The biaxial strain in the (010) plane at which TaNbW2Se8 (Pmm2) attains a given in-plane stress

The question is at which biaxial strain in the (010) plane the in-plane stress of TaNbW2Se8 (Pmm2) reaches -1.9 GPa, within 0.3 GPa. Calculations with rev-vdW-DF2 in VASP answer it. Runs could be performed at -1.6, -0.8, +0.8 and +1.6 % and at no other settings.

At -1.6 %, the first run yields -3.5 GPa. The result is too low, and because more stretching needs more tensile stress, the search moves to -0.8 %, where the value is -1.7 GPa. The search thus ends after two runs, the target of -1.9 GPa being met within the tolerance. Interpolation between the runs puts exactly -1.9 GPa at about -0.889 %.